**Searching crystals that contain selenium for a wanted density**

Using PET-OMat-S in UPET, I compute the density of one candidate after another among 9 crystals that contain selenium until one is at 4.672 g/cm³ to within 0.100 g/cm³.

Candidates with their mean atomic mass, known in advance:

```
candidate   structure  mean atomic mass (u)
GaSe           I4/mmm                  74.3
Pb5Se4S          Immm                 138.4
Ta3NbSe8         C2/m                 105.6
Be4CdSe4S        Imm2                  49.6
ZnPb2Te2Se       I4mm                 135.7
ZnCd3SeS3        P3m1                  72.2
NiPdTeSe         P3m1                  92.9
GaTlTeSe         Fmmm                 120.2
Ba5SeS4          C2/m                  89.4
```

Previous results for crystals that contain selenium link a higher mean atomic mass with a higher density in most cases, and I choose the next candidate with that in mind. I started with Be4CdSe4S and got 4.370 g/cm³. Too low. I moved to ZnCd3SeS3, whose mean atomic mass is higher (72.2 u), and got 4.696 g/cm³. This is within tolerance, so the search ends here after two runs.